The density of Sn4Au (Ccce) was to be brought to 9.36 g/cm³, within 0.07 g/cm³, by choosing the pressure. Each run used PBEsol in the unnamed code. Runs were possible only at -2, -1, 0, 0.3, 0.7, 1.5, 3, 5, 7.5 and 10 GPa.

At 0 GPa, the first run gave 8.97 g/cm³. It is known that pressure raises the density. Because the current value was too low, 1.5 GPa was chosen next. It gave 9.17 g/cm³. A straight line through the two latest runs gave about 2.93 GPa for the target, so the next run was at 3 GPa, the closest available. It gave 9.35 g/cm³. As this lay within the tolerance, the search stopped here, having used three runs.